# Crystals that contain molybdenum: search by density

This search goes through 12 crystals that contain molybdenum until one reaches a density of 11.99 g/cm³ within 0.60 g/cm³. Calculations use PBEsol in GPAW, one candidate at a time.

The mean atomic mass is available for each candidate beforehand:

| candidate | structure | mean atomic mass (u) |
|---|---|---|
| NaMoF6 | Fm-3m | 29 |
| VAlMo | I4mm | 58 |
| Rb2MoAsP | Immm | 75 |
| ZrHfMo4N6 | P-3m1 | 61 |
| TiCo4Mo | F-43m | 63 |
| TaPt6Mo | P-6m2 | 181 |
| Ni2WMo | Pmm2 | 99 |
| Cu2Ir2W3Mo | Pm | 145 |
| BaMo6S8 | R-3 | 65 |
| WMoC2 | Pmm2 | 76 |
| Ir3Mo | Cu3Au type | 168 |
| NiPtMo6 | P4/mmm | 104 |

Among crystals that contain molybdenum, a higher mean atomic mass has mostly gone with a higher density in earlier results. The search uses this to pick candidates.

1. The search begins with TiCo4Mo, whose density is 8.97 g/cm³.
2. Below the target, so the search turns to a higher mean atomic mass. Ni2WMo, at 99 u, yields 12.87 g/cm³.
3. That is too high, so a crystal with a lower mean atomic mass comes next: WMoC2, with a mean atomic mass of 76 u. It gives 12.33 g/cm³.

This crystal matches the target of 11.99 g/cm³, and the search ends after three runs.